## The share of Se replaced by Te at which ZnCd3Se4 (P-43m) reaches the wanted density

We looked for the share of Se replaced by Te that brings the density of ZnCd3Se4 (P-43m) to 5.45 g/cm³, with a tolerance of 0.01 g/cm³, using PBE in VASP. Our choice was restricted to the settings we could actually run, which were 0, 25, 50, 75 and 100 %.

The first run, at 50 %, gives 5.42 g/cm³.

The result is too low. With only one point the direction is unclear, so we checked 100 % as well: 5.50 g/cm³.

A linear estimate based on the last two runs gives about 69 %. We ran 75 %, as close to that as possible, and obtained 5.47 g/cm³.

We could not find a setting that hits 5.45 g/cm³ within the tolerance. It sits between the results of the neighbouring settings 50 % and 75 %. Of these, 75 % comes closest with 5.47 g/cm³. Drawing a straight line between them suggests the target would be reached at about 65 %.